**Exercise: tuning the elastic constant C11 of BP (zinc blende) through the pressure**

We want the pressure at which BP (zinc blende) has an elastic constant C11 of 385.5 GPa. A deviation of up to 4.0 GPa is acceptable. The calculations use PBE in Quantum ESPRESSO 7.5. The calculations are limited to the settings 0, 5, 10 and 20 GPa.

We begin at 0 GPa. The result is 339.7 GPa.

A first result below the target at the outermost setting leaves only one direction open. The search therefore turns to 10 GPa and finds 384.5 GPa.

The result agrees with the target 385.5 GPa within the tolerance. We stop after two runs.